Determination of the strain along [11-20] under uniaxial stress that yields a target mean nearest-neighbour distance in NaLiTa2O6 (R3)

For NaLiTa2O6 (R3), the strain along [11-20] under uniaxial stress is sought that yields a mean nearest-neighbour distance of 1.9884 Å, with a tolerance of 0.0020 Å. Answers are obtained from PET-OMAD-S calculations carried out with UPET. Runs could be performed exclusively at -4.5, -3, -1.5 and 0 %, and no intermediate settings were considered.

The first run, at -1.5 %, gives 1.9820 Å.

The current value is too low. As stretching a crystal usually moves its atoms apart, the appropriate next setting is 0 %, for which the calculation returned 1.9926 Å. No available setting meets the target of 1.9884 Å within the tolerance. The adjacent settings -1.5 % and 0 % bracket it, and the nearer result is that of 0 %, namely 1.9926 Å. A straight line between the two results would reach the target near -0.6 %.